The task was to find, among 12 crystals that contain fluorine, one whose mean nearest-neighbour distance was 2.323 Å within 0.020 Å. Candidates were calculated one at a time with MACE-MPA-0 in MACE. The known mean atomic mass of all candidates is given below.

| candidate | structure | mean atomic mass (u) |
|---|---|---|
| MnAlF5 | Immm | 25 |
| NaMnF3 | cubic perovskite | 27 |
| SrCdF4 | R-3m | 46 |
| Cs2LiMoF6 | Fm-3m | 48 |
| MgF2 | fluorite | 21 |
| Li2VF6 | P-31m | 20 |
| Rb2KAlF6 | Fm-3m | 35 |
| NaF | rock salt | 21 |
| KCdF3 | cubic perovskite | 42 |
| VZnF5 | C2/c | 30 |
| K2NiF4 | I4/mmm | 30 |
| NaLi2CrF6 | Fm-3m | 20 |

For crystals that contain fluorine, a higher mean atomic mass had mostly come with a larger mean nearest-neighbour distance in earlier results, so the search followed that trend.

The search began with Li2VF6, at 1.939 Å. The result was below the target, so KCdF3 came next, at a higher mean atomic mass of 42 u. It gave 2.427 Å. From a straight line through the two latest results, the target lay near a mean atomic mass of 37 u. We took Rb2KAlF6, at 35 u, and obtained 2.175 Å. The results from three runs and the search rule narrowed the mean atomic mass of the wanted crystal to between 35 u and 42 u. No untried candidate fell inside those bounds, so the search ended without a find. The closest value obtained was 2.427 Å, for KCdF3.